# Finding a crystal with a set formation energy among crystals of three elements

Which of 10 crystals of three elements has a formation energy of −0.559 eV/atom, to within 0.050 eV/atom? We calculate the formation energy with r2SCAN in VASP, one candidate at a time.

For each candidate, the table lists the mean nearest-neighbour distance from earlier calculations.

| candidate | structure | mean nearest-neighbour distance (Å) |
|---|---|---|
| Ag3AuSn4 | Cmce | 2.834 |
| MgCu2Se2 | P-4m2 | 2.520 |
| In4Sb3As | Amm2 | 2.748 |
| LaPdSn | half-Heusler | 2.971 |
| GaAl3As4 | Amm2 | 2.456 |
| Zn2PbO4 | Cmmm | 1.977 |
| LuVS4 | I4_1/amd | 2.235 |
| TaFeO4 | P2/c | 1.937 |
| GeC2O6 | C222 | 1.418 |
| Fe3Ni3Pt2 | P-4m2 | 2.582 |

We let earlier results for crystals of three elements guide the choice. In those, a larger mean nearest-neighbour distance mostly came with a higher formation energy.

The first candidate is Fe3Ni3Pt2, and its formation energy comes out as −0.221 eV/atom. The value lies above the target. Moving to a smaller mean nearest-neighbour distance, we calculate GaAl3As4, whose mean nearest-neighbour distance is 2.456 Å, and get −0.586 eV/atom. This value is within the tolerance, so this crystal is the one we wanted.